The task is to pick, from 11 films that contain tin, a crystal with a surface energy of 1.128 J/m² within 0.040 J/m². We calculate the surface energy with MACE-MPA-0 in MACE, one candidate at a time.

The following table gives the mean nearest-neighbour distance of the candidates, as found in earlier calculations.

| candidate | crystal structure | film | mean nearest-neighbour distance (Å) |
|---|---|---|---|
| Zn2GeSn2O8(100) | C2/m | 10.4 Å | 1.968 |
| Ni3Sn4(001) | C2/m | 5.0 Å | 2.573 |
| Ni3Ag2Sn2(010) | Cm | 8.0 Å | 2.540 |
| SnO2(100) | P4_2/mnm | 9.5 Å | 2.058 |
| Cu2AgSn(010) | P2_1/m | 8.9 Å | 2.681 |
| CoSn(10-10) | P6/mmm | 12.1 Å | 2.540 |
| Sn4As3(10-11) | R-3m | 10.7 Å | 2.754 |
| SnSb(110) | rock salt | 8.6 Å | 2.937 |
| SnPb2Te2Se(11-20) | P-3m1 | 4.4 Å | 2.924 |
| Sn5Sb(010) | Cm | 6.0 Å | 3.078 |
| CuPd3Sn4(10-10) | P-3m1 | 10.7 Å | 2.690 |

The choice is guided by a trend seen in earlier results for films that contain tin: a larger mean nearest-neighbour distance mostly comes with a lower surface energy. A first calculation for Sn4As3(10-11) yields a surface energy of 0.389 J/m². The result is too low. Following the rule of thumb, we pick SnO2(100), which has a smaller mean nearest-neighbour distance of 2.058 Å, and obtain 1.145 J/m². That settles the search: this crystal is the one that was looked for.